At what biaxial strain in the (001) plane does ScTaSiGeO8 (I-4m2) have a minimum direct gap of 4.52 eV, within 0.01 eV? Calculations with r2SCAN+rVV10 in VASP 6.6.1 answer this. The crystal structures had been relaxed with r2SCAN before these calculations. Of all possible settings, only 0, +0.8, +1.6 and +2.4 % are covered by calculations.

At 0 %, the starting point, the result is 4.59 eV.
Too high a value at the very first setting, which lies at one end of the range, leaves settings on one side only. Of these, +1.6 % is tried next and gives 4.45 eV.
On a straight line through the previous two results the target falls at about +0.80 %. Running at +0.8 %, the nearest setting, gives 4.52 eV.
Here the result is close enough to 4.52 eV to fall within the tolerance, which ends the search.